Choosing among films that contain iodine to match a set surface energy

Using PET-OMAD-S in UPET, we look through 12 films that contain iodine one by one for a surface energy of 0.127 J/m², within 0.020 J/m². The mean nearest-neighbour distance of each candidate is already known from earlier calculations and is listed below.

```json
[
  {"candidate": "Zn2PI(11-20)", "crystal structure": "P3m1", "film": "8.1 Å", "mean nearest-neighbour distance (Å)": 2.365},
  {"candidate": "Cu2IN(100)", "crystal structure": "C2", "film": "7.0 Å", "mean nearest-neighbour distance (Å)": 1.966},
  {"candidate": "CsI3(010)", "crystal structure": "Pnma", "film": "17.0 Å", "mean nearest-neighbour distance (Å)": 3.125},
  {"candidate": "BaSrPI(11-20)", "crystal structure": "R3m", "film": "9.2 Å", "mean nearest-neighbour distance (Å)": 3.038},
  {"candidate": "Rb3I2Br(110)", "crystal structure": "P4/mmm", "film": "9.1 Å", "mean nearest-neighbour distance (Å)": 3.585},
  {"candidate": "AlCu2IN2(100)", "crystal structure": "I-4m2", "film": "7.6 Å", "mean nearest-neighbour distance (Å)": 1.995},
  {"candidate": "InI(001)", "crystal structure": "Cmcm", "film": "7.0 Å", "mean nearest-neighbour distance (Å)": 3.200},
  {"candidate": "Mg2AsI(11-20)", "crystal structure": "R3m", "film": "8.8 Å", "mean nearest-neighbour distance (Å)": 2.592},
  {"candidate": "PdPtSbI(11-20)", "crystal structure": "P3m1", "film": "4.2 Å", "mean nearest-neighbour distance (Å)": 2.631},
  {"candidate": "LuCuIN(11-20)", "crystal structure": "P3m1", "film": "3.7 Å", "mean nearest-neighbour distance (Å)": 2.024},
  {"candidate": "CuTe2I(100)", "crystal structure": "P2_1/c", "film": "7.9 Å", "mean nearest-neighbour distance (Å)": 2.549},
  {"candidate": "Li3ICl2(100)", "crystal structure": "I4/mmm", "film": "3.9 Å", "mean nearest-neighbour distance (Å)": 2.424}
]
```

Among films that contain iodine, a larger mean nearest-neighbour distance has mostly gone with a lower surface energy in earlier results. We use this to choose the next candidate. The search begins with BaSrPI(11-20), giving 0.546 J/m². Too high, then, so we look for a larger mean nearest-neighbour distance and pick InI(001) (3.200 Å). The result is 0.194 J/m². This is above the target, so we move to a crystal with a larger mean nearest-neighbour distance, namely Rb3I2Br(110) (3.585 Å), which gives 0.130 J/m². The result meets the target of 0.127 J/m², so this is the crystal we wanted.